# Which biaxial strain in the (001) plane gives KNiF3 (cubic perovskite) the wanted volume per atom

Question: which biaxial strain in the (001) plane brings the volume per atom of KNiF3 (cubic perovskite) to 12.453 Å³, within 0.030 Å³? Method: r2SCAN in VASP 6.6.1. The settings that can be computed are -1.5, -0.75, 0, +0.75 and +1.5 %.

Starting at 0 % gives a value of 12.740 Å³. The last result was too high. The choice of the next setting follows from the fact that stretching a crystal usually gives it more volume. That setting is -1.5 %. It yields 12.470 Å³. That is within the allowed distance from 12.453 Å³. The search is complete.